The strain along [0001] under uniaxial stress is adjusted until the volume per atom of WMo2 (CdI2 type) lies within 0.010 Å³ of 15.788 Å³. Each run uses PBE as implemented in GPAW. The search is restricted to -1.5, 0, +1.5 and +3 %, since runs are possible at these settings alone.

The search begins at 0 %, which gives 15.882 Å³. The last result was too high. The correction follows from the fact that stretching a crystal usually gives it more volume. The next run was made at −1.5 %. This gave 15.792 Å³. This result lies within the tolerance, so the search ends here.